Tuning the volume per atom of Al2NiRu (P4/mmm) by biaxial strain in the (110) plane

This search determines the biaxial strain in the (110) plane that gives Al2NiRu (P4/mmm) a volume per atom of 13.322 Å³ within 0.030 Å³. Each run is an RPBE calculation in SIESTA 5.4.2. Only the following settings can be computed: -1, 0, +1 and +2 %.

The first run, at -1 %, gives 12.932 Å³.
So far the result is too low. It is known that stretching a crystal usually gives it more volume. This points to +1 % as the next setting, and it gives 13.302 Å³.
The value falls inside the tolerance, which ends the search.